We want the biaxial strain in the (001) plane at which the density of AlFeCo2 (Heusler) comes to 7.30 g/cm³, give or take 0.01 g/cm³. Calculations with SevenNet-0 in SevenNet should tell us. The settings available for runs are -3, -2, -1 and 0 %, and only those.

Our first run is at 0 %. It comes out at 7.18 g/cm³. So far the result is too low. We know that stretching a crystal usually lowers its density, so that points to −1 % as the next setting. It gives 7.22 g/cm³. A linear estimate from the last two points puts the target near −3.0 %, so we run the closest setting, −3 %, and get 7.30 g/cm³. The search ends here, since this is within the tolerance. Total: three runs.